Using Stillinger-Weber in LAMMPS, I looked for the biaxial strain in the (0001) plane that brings the density of GaN (wurtzite) to 6.11 g/cm³, to within 0.01 g/cm³. I should say that runs are possible at -1.5, -0.75, 0, +0.75 and +1.5 % and at nothing in between.

I started at 0 %, which gave 6.05 g/cm³.

The value so far is too low. Since stretching a crystal usually lowers its density, the next setting belongs on the side that corrects this, so I tried -1.5 %, which gives 6.18 g/cm³.

A linear estimate from the last two runs gives about -0.69 %. The next run was therefore at -0.75 %, the nearest available setting, with a result of 6.11 g/cm³.

This result is close enough to 6.11 g/cm³, so no further runs are needed. The search took three runs in total.